# Finding the strain along [110] under uniaxial stress that gives ScInN2 (P4/mmm) a chosen minimum direct gap

We want to know at which strain along [110] under uniaxial stress the minimum direct gap of ScInN2 (P4/mmm) reaches 1.22 eV, within 0.01 eV. We answer this with r2SCAN calculations in the unnamed code. Runs are available at 0, +1.2, +2.4 and +3.6 % and at no other settings.

Starting at 0 %, we get a result of 1.36 eV. With the first run at a limit of the range and its value too high, the remaining choices all lie on one side. The run at +1.2 % yields 1.30 eV. A straight line through the last two runs reaches the target at about +2.8 %. The nearest available setting is +2.4 %, which gives 1.25 eV. The linear estimate from the last two runs is about +3.1 %. The nearest setting we can use is +3.6 %, and it gives 1.20 eV. Since +2.4 % and +3.6 % are neighbours among the available settings and the target of 1.22 eV lies between their results, there is nothing further to try. Neither result is within the tolerance. The nearer one belongs to +3.6 %, at 1.20 eV. Interpolating linearly between them, the target would be met at roughly +3.1 %.